Using PBEsol in CP2K, we searched for the thickness of a film with (001) faces that brings the minimum direct gap of BaO2 (I4/mmm) to 2.349 eV, with a tolerance of 0.010 eV. All calculations start from structures that had previously been relaxed with r2SCAN. Our runs are restricted to 6.8, 10.1, 13.5 and 16.9 Å, which means any answer must come from among these points.

We began at 16.9 Å and obtained 2.137 eV. Since the first result was too low and had come from a setting at the edge of the range, every remaining candidate lay on a single side of it. The search moved to 10.1 Å, and this run gave 2.220 eV.

The direction was right but the step was too small, so the following run went further, to 6.8 Å, where we found 2.344 eV. The result matches the target of 2.349 eV within the tolerance, and with three runs made the search was finished.